## Finding the biaxial strain in the (001) plane at which Zn5Te4Se (Imm2) reaches a target mean nearest-neighbour distance

Using LAMMPS 22 Jul 2025 with Stillinger-Weber, we search for the biaxial strain in the (001) plane that gives Zn5Te4Se (Imm2) a mean nearest-neighbour distance of 2.586 Å, accepting any result within 0.001 Å of this value. Runs are available at 0, +0.75, +1.5 and +2.25 % and at no other setting.

We begin at 0 %, where the calculation yields 2.568 Å.

As the current result is too low and stretching a crystal usually moves its atoms apart, the search continues on the side this indicates, with +0.75 %. That run gives 2.574 Å.

A straight line through the last two runs reaches the target at about +2.25 %. The nearest available setting is +2.25 %, and there the calculation gives 2.586 Å.

The search thus ends at +2.25 %, where the value of 2.586 Å agrees with the target within the tolerance. It took three runs.